Tuning the volume per atom of TiNb2Co8Mo (P-4m2) by biaxial strain in the (100) plane

This run series determines the biaxial strain in the (100) plane at which the volume per atom of TiNb2Co8Mo (P-4m2) reaches 12.543 Å³, within 0.030 Å³. Each run is a PBE calculation in VASP 6.6.1. Calculations are restricted to the settings -2, -1, 0, +1 and +2 %.

Run one uses 0 %. It yields 12.409 Å³.

The value so far is too low. Since stretching a crystal usually gives it more volume, the next setting is taken from the side this points to. That setting is +1 %. It gives 12.563 Å³.

The result is close enough to the target. The search finishes after two runs.

An interpolation between the runs puts the exact value of 12.543 Å³ at about +0.87 %.